To find a band gap of 4.9 eV, within 0.2 eV, among 11 crystals of space group Pbcn, I ran r2SCAN calculations in GPAW 26.7.0 for one candidate after another.

Earlier calculations provide the formation energy for every candidate, as shown in the following table.

```
candidate,formation energy (eV/atom)
GeO2,-1.785
In2O3,-1.807
TiO2,-3.298
SiO2,-2.742
PbSe2,-0.339
W2C,-0.056
CdCl2,-1.346
Y2O3,-3.836
PbO2,-0.996
W2B,-0.114
ZnF2,-2.569
```

For crystals of space group Pbcn, previous results indicate that the formation energy and the band gap tend to move in opposite directions: where the formation energy is higher, the band gap is mostly smaller. This informs the order of candidates. Starting with TiO2, the result is 3.0 eV. Too low, so Y2O3 was next, as its formation energy of -3.836 eV/atom is lower. The result was 4.9 eV. This crystal is therefore the one that was sought.